## Adjusting strain along [010] under uniaxial stress to reach a set volume per atom for Si4Ge (C2/m)

Tersoff calculations in LAMMPS are used to find at which strain along [010] under uniaxial stress the volume per atom of Si4Ge (C2/m) equals 20.72 Å³, within 0.02 Å³. Calculations can be carried out only at the following settings: 0, +1, +2 and +3 %.

At +3 %, the first run gives 20.84 Å³. At this stage the value is too high. Given that stretching a crystal usually gives it more volume, +1 % is the setting to try next, and it gives 20.62 Å³.

Using a straight line through the last two runs, the estimate is about +1.9 %. The nearest setting, +2 %, yields 20.73 Å³. The search is complete, since this value is within the tolerance.